Screening crystals that contain sulfur for a target Fermi velocity

The goal was to identify which of 10 crystals that contain sulfur has a Fermi velocity of 6.321 ×10⁵ m/s to within 0.100 ×10⁵ m/s. For this purpose, the Fermi velocity was calculated with PBE in FLEUR, one candidate after another. Structural relaxation had been carried out separately with r2SCAN before the properties were computed.

The table below gives the known mean atomic mass for every candidate.

```
candidate          mean atomic mass (u)
ZnPbSeS (P4/mmm)                     96
NaMoSO (R3m)                         42
ZnSnSeS (P4/mmm)                     74
ZnHgSeS (P4/mmm)                     94
YNbCS (R3m)                          56
SnTeS (R3m)                          93
InS (zinc blende)                    73
Cd2TeS (P4/mmm)                      96
InS (wurtzite)                       73
In2TeS (R-3m)                        97
```

The choice of candidates was guided by earlier results for crystals that contain sulfur, in which a higher mean atomic mass mostly goes together with a higher Fermi velocity.

The search started with InS (zinc blende), whose Fermi velocity comes out as 4.615 ×10⁵ m/s. As the value lies below the target, the search continued with SnTeS, which has a higher mean atomic mass of 93 u and gives 5.565 ×10⁵ m/s. This is below the target, so we turned to a crystal with a higher mean atomic mass, namely In2TeS (97 u), which gives 7.008 ×10⁵ m/s. The value exceeds the target, and we therefore selected ZnHgSeS, whose mean atomic mass of 94 u is lower. Its calculation gives 6.386 ×10⁵ m/s. With agreement within the tolerance, this crystal is the one sought, found after four runs.